Target: a mean nearest-neighbour distance of 2.653 Å ± 0.002 Å for WMo3Te6Se2 (P3m1). Parameter varied: biaxial strain in the (0001) plane. Method: r2SCAN+rVV10, the unnamed code. The protocol allows calculations at -2.4, -1.2, 0, +1.2 and +2.4 % and at no intermediate or further settings.

The first run is made at 0 % and gives 2.662 Å.

The current result is too high. It is known that stretching a crystal usually moves its atoms apart, so the search moves to −2.4 %, where the value is 2.647 Å.

On a linear estimate the target lies at about −1.4 %. Of the settings available, −1.2 % is nearest. It gives 2.654 Å.

That lies within the tolerance, and no further runs are needed.